Search for the share of Sb replaced by P that gives In4Sb3As (Amm2) the wanted lattice parameter b

For In4Sb3As (Amm2), the share of Sb replaced by P was sought at which the calculated lattice parameter b equals 9.12 Å within 0.03 Å. All runs used PET-OMat-S+D3(BJ) in UPET 0.3.1. Runs are restricted to 0, 33.3, 66.7 and 100 %.

Starting at 66.7 %, the calculation yields 8.64 Å.

To see which way to move from a value that is too low, the setting is changed to 0 %, where the result is 9.11 Å. This lies within the tolerance, so the search ends here.